Runs with SCAN in VASP determine at which biaxial strain in the (0001) plane the minimum direct gap of Mg2PCl (R3m) equals 0.569 eV, within 0.005 eV. A relaxation with PBE precedes these calculations and supplies the crystal structures. We can run calculations only at -2.4, -1.2, 0, +1.2 and +2.4 %.

Starting at -2.4 %, the calculation gives 0.523 eV.

Because the first run already sits at an extreme setting and its value is too low, the search can only move in one direction. The next run takes 0 % and yields 0.595 eV.

A linear estimate from the last two runs puts the target near -0.9 %. We run at -1.2 %, the closest available setting, and obtain 0.568 eV.

That is within the tolerance, which ends the search after three runs.